Searching crystals of space group I-42d for the desired minimum direct gap

The aim here is to find which of 11 crystals of space group I-42d has a minimum direct gap of 1.00 eV within 0.07 eV, calculating the minimum direct gap with r2SCAN+SOC in the unnamed plane-wave code for one candidate at a time. The table below lists the formation energy of each candidate, as known from earlier calculations.

```
candidate  formation energy (eV/atom)
AgBSe2                        -0.1258
GaAuS2                        -0.4541
LiGaS2                        -1.2139
InAgSe2                       -0.5350
ScCuTe2                       -0.7505
ScAgSe2                       -1.1459
MgHgTe2                       -0.6264
YCuTe2                        -0.8384
ScCuSe2                       -1.1441
GaCuS2                        -0.7318
ZnBeTe2                       -0.4979
```

The choice of candidates was guided by a trend seen earlier for crystals of space group I-42d: where the formation energy is higher, the minimum direct gap is mostly smaller.

Starting with YCuTe2, the calculation yields 1.42 eV. To bring the value down, the search moves to a higher formation energy and takes GaCuS2 (-0.7318 eV/atom), which gives 1.24 eV. The two most recent results, joined by a straight line, point to a formation energy near -0.5897 eV/atom, and MgHgTe2, with -0.6264 eV/atom the closest of those left, gives 1.01 eV. That matches 1.00 eV within the tolerance, so this crystal is the one being looked for.